Which of 11 crystals that contain indium has a formation energy of -1.034 eV/atom, within 0.060 eV/atom? Each candidate is calculated in turn. The calculations use PBEsol in VASP 6.6.1.

Earlier calculations supply the mean nearest-neighbour distance. The table gives it for every candidate.

```
candidate	structure	mean nearest-neighbour distance (Å)
Sc2AlInSi4O14	C2	1.7086
Na5InSe2S2	P2_1	2.6619
Y2Sc3InN6	Cm	2.2662
LuInPd2	Heusler	2.8660
GaIn2P3	P3m1	2.4468
In2AgSn	R3m	2.8792
GaInSbAs	I-4m2	2.5860
Ga3InSb3P	Pm	2.5371
Y3In2N5	R-3m	2.3814
AlGa2In2As4P	Cm	2.4567
AlGa4In3Sb8	Cm	2.6843
```

Earlier results cover crystals that contain indium. In them, a higher formation energy usually accompanies a larger mean nearest-neighbour distance. That trend guides which candidate comes next. Ga3InSb3P is calculated first. Its formation energy is -0.104 eV/atom. The result is too high. Next comes Y2Sc3InN6, with a smaller mean nearest-neighbour distance of 2.2662 Å. Its value is -1.592 eV/atom. Linear estimate: the target lies at a mean nearest-neighbour distance of about 2.3678 Å. Among those left, Y3In2N5 is closest, with 2.3814 Å. It gives -1.080 eV/atom. The match is found. The search ends here, after three runs.